### Determination of the biaxial strain in the (110) plane that sets the band gap of SnO2 (rutile)

For SnO2 (rutile), the biaxial strain in the (110) plane is varied until the band gap equals 1.369 eV within 0.040 eV. Each run uses r2SCAN+SOC in the unnamed plane-wave code. The available settings are restricted to -2, -1, 0, +1 and +2 %.

Starting point: 0 %, with a result of 1.777 eV.

The value is too high. With a single run the direction is unknown, so a second run follows at +2 %, giving 1.370 eV.

This is within the tolerance of the target, and the search stops after two runs.